A crystal with a chosen net spin moment per atom among films that contain copper

We looked for a crystal among 13 films that contain copper whose net spin moment per atom is 0.25 μB, within 0.06 μB, calculating one candidate at a time using PBEsol in VASP. Previous calculations already provide the mean nearest-neighbour distance for all candidates. They are collected in the table.

\begin{tabular}{lrrr}
\hline
candidate & crystal structure & film & mean nearest-neighbour distance (Å) \\
\hline
Co2Cu3(001) & Immm & 18.9 Å & 2.43 \\
TiCoCu(001) & – & 9 Å, Co at the surface & 2.35 \\
Mn2AlCu(110) & Pmmm & 4.3 Å & 2.51 \\
CoCuAg2(110) & P4mm & 3.8 Å & 2.45 \\
Cu3SO2(101) & – & 8 Å, S at the surface & 1.94 \\
NiCu(11-20) & R-3m & 3.7 Å & 2.36 \\
AlCo2Cu2(110) & Imm2 & 6.2 Å & 2.42 \\
FeCu(111) & – & 8 Å, Fe at the surface & 2.52 \\
MgFeCuMo(110) & P4mm & 5.6 Å & 2.52 \\
Mn2Cu3(100) & C2/m & 3.7 Å & 2.48 \\
Co2CuPt(110) & Pmmm & 6.3 Å & 2.46 \\
CoCu2(100) & I4/mmm & 6.1 Å & 2.39 \\
Cu3SeO2(101) & – & 8 Å, Se at the surface & 1.97 \\
\hline
\end{tabular}

Earlier results for films that contain copper show that those with a larger mean nearest-neighbour distance mostly have a larger net spin moment per atom. This guides the choice of the next candidate.

Starting with MgFeCuMo(110), the calculated net spin moment per atom is 0.56 μB. The result lies above the target. We therefore moved to a smaller mean nearest-neighbour distance and tried AlCo2Cu2(110) (2.42 Å), which gives 0.55 μB. That is too high, so a crystal with a smaller mean nearest-neighbour distance comes next: TiCoCu(001), with a mean nearest-neighbour distance of 2.35 Å. It gives 0.14 μB. A linear estimate from the last two results points to a mean nearest-neighbour distance near 2.37 Å. The closest remaining candidate is NiCu(11-20), at 2.36 Å, which yields 0.22 μB. This crystal is the one we were looking for, so the search stops here.